### TiO2 (I4_1/amd): finding the thickness of a film with (001) faces that gives the wanted electron affinity

Our target is an electron affinity of 4.560 eV for TiO2 (I4_1/amd), within 0.010 eV. We vary the thickness of a film with (001) faces and calculate each setting with PBE in SIESTA 5.4.2. A relaxation with PBEsol provides the crystal structures for these calculations. We restrict the search to 4.8, 7.2, 9.6 and 12 Å, since the setup allows runs at these settings only.

Our first run uses 9.6 Å and returns 4.530 eV. Too low so far. To learn which way to go, we add a run at 12 Å, which gives 4.560 eV. The run at 12 Å gives 4.560 eV and meets the target of 4.560 eV. The search takes two runs.